## A worked search: minimum direct gap across crystals that contain rubidium

The task is to find which of 14 crystals that contain rubidium has a minimum direct gap of 3.14 eV, within 0.20 eV. We shall calculate the minimum direct gap with r2SCAN in VASP, taking one candidate after another. Before we begin, it helps to look at the volume per atom of each candidate, known from earlier calculations.

\begin{tabular}{lr}
\hline
candidate & volume per atom (Å³) \\
\hline
Rb2KInF6 (Fm-3m) & 19.0 \\
Rb2PdF6 (Fm-3m) & 17.2 \\
Rb2S (antifluorite) & 39.2 \\
CsRbSnI5Cl (Imm2) & 43.6 \\
RbCdI3 (P6\_3mc) & 42.8 \\
Rb2LiVS4 (Fddd) & 28.2 \\
RbNaH2 (P4/mmm) & 21.4 \\
RbHf2AlO6 (P4/mmm) & 14.2 \\
Rb2SiF6 (Fm-3m) & 16.4 \\
Rb2Au2I5Cl (Cm) & 39.8 \\
Rb2AgSbBr6 (Fm-3m) & 34.8 \\
RbAgCl2 (P-3m1) & 27.4 \\
RbZn2BH2O3 (R32) & 14.1 \\
Rb6SbPTe8 (Amm2) & 43.2 \\
\hline
\end{tabular}

A helpful pattern from earlier results on crystals that contain rubidium is that a larger volume per atom usually comes with a smaller minimum direct gap. We follow it when choosing. The search starts with CsRbSnI5Cl, for which we obtain 0.64 eV. Too low. Following the rule of thumb, we move to a smaller volume per atom and try Rb2LiVS4 (28.2 Å³), which gives 1.86 eV. We are below the target, so we go to RbNaH2, whose volume per atom is smaller at 21.4 Å³. This gives 2.51 eV. If we draw a straight line through the last two results, the target falls at a volume per atom of roughly 14.8 Å³. The closest remaining candidate is RbHf2AlO6 (14.2 Å³), which gives 3.18 eV. This lies within the tolerance, so we have found our crystal after four runs.